Search among 9 crystals of space group C2/m for one with a density of 10.432 g/cm³, with a tolerance of 0.300 g/cm³. The density of each candidate is calculated in turn, with PET-OMat-S in UPET 0.3.1. Below, each candidate with its mean atomic mass, which is known beforehand.

| candidate | mean atomic mass (u) |
|---|---|
| Ta4NbVC4 | 91.57 |
| ZrSiGe4N8 | 37.28 |
| TaCu5 | 83.11 |
| Hf2TaNbC4 | 84.86 |
| Na6ZnSn2 | 48.97 |
| La4B2N5 | 58.84 |
| HfTa3C4 | 96.17 |
| ZrO2 | 41.07 |
| Y2Al4GaInN8 | 36.40 |

Guiding the choice: in earlier results for crystals of space group C2/m, those with a higher mean atomic mass mostly had a higher density.

Hf2TaNbC4 is calculated first and gives 11.879 g/cm³.

Above target, so the next pick is TaCu5, whose mean atomic mass, 83.11 u, is lower. Result: 10.591 g/cm³.

Found it. This crystal meets the tolerance after two runs.